The aim here is to find, among 12 crystals of space group P-3m1, one with a band gap of 5.864 eV to within 0.200 eV. Each candidate gets its own G0W0@PBE calculation in ABINIT, one after the other. The crystal structures were relaxed beforehand with PBE+D3(BJ).

For guidance we have the mean atomic mass of all candidates, as follows:

| candidate | mean atomic mass (u) |
|---|---|
| TiSnS4 | 49 |
| MgH2O2 | 12 |
| HC | 7 |
| ZrHfS4 | 66 |
| PtSnS4 | 74 |
| CaH2O2 | 15 |
| WTeS | 114 |
| ZrSnSe4 | 88 |
| MoSeS | 69 |
| Sb2S3 | 68 |
| ZrSnS4 | 56 |
| In2S3 | 65 |

Earlier results for crystals of space group P-3m1 show that those with a higher mean atomic mass mostly have a smaller band gap. We use this to guide the choice. Starting with TiSnS4, we get a band gap of 1.116 eV. To bring the value up to the target, we chose a crystal with a lower mean atomic mass, namely HC at 7 u. The result is 5.727 eV. So this is the crystal we were looking for, and the search ends after two runs.